The question here is what biaxial strain in the plane normal to [001] brings the shortest interatomic distance of Ta (bcc) to 2.879 Å, within 0.001 Å. Runs with r2SCAN in the unnamed code are used to find it. Calculations exist at 0, +1.5, +2, +2.5 and +3 %. Settings in between were not run.

At 0 %, the first calculation gives 2.863 Å.

At this point the value is too low. The search continues on the side given by the fact that stretching a crystal usually moves its atoms apart, which leads to +2 % and a result of 2.879 Å.

This meets the target of 2.879 Å within the tolerance. The search took two runs in total.